**Crystals that contain lanthanum: selection by effective electron mass**

Among 13 crystals that contain lanthanum, a crystal is sought whose effective electron mass equals 0.72 mₑ, within 0.03 mₑ. Each candidate is calculated in turn with PBE in VASP.

For each candidate, the band gap is known from earlier calculations and is given here.

```
candidate     structure  band gap (eV)
RbSrLaWO6         F-43m          2.533
LaIn2BO6            R32          0.599
CsLaHf2O6          Amm2          3.376
K2La2Ti3O10      I4/mmm          2.079
KNaLa2Sn4O12       Pmm2          1.231
La3AlO6            P3m1          2.388
LaYSi2O7             C2          4.771
LaAsSe3          P2_1/m          0.635
NaLaSn2O6         Fm-3m          1.299
LaScO3         P6_3/mmc          3.237
LaCuTeO          P4/nmm          1.230
LaClO            P4/nmm          4.099
LaYSc2O6            R32          3.941
```

Earlier results for crystals that contain lanthanum show that those with a larger band gap mostly have a larger effective electron mass, and this guides the choice.

1. The search starts with K2La2Ti3O10, whose effective electron mass is found to be 0.64 mₑ.
2. The value is below the target. Moving to a larger band gap, the search turns to RbSrLaWO6 (2.533 eV), which gives 0.70 mₑ.

With this value inside the tolerance, the search is complete after two runs.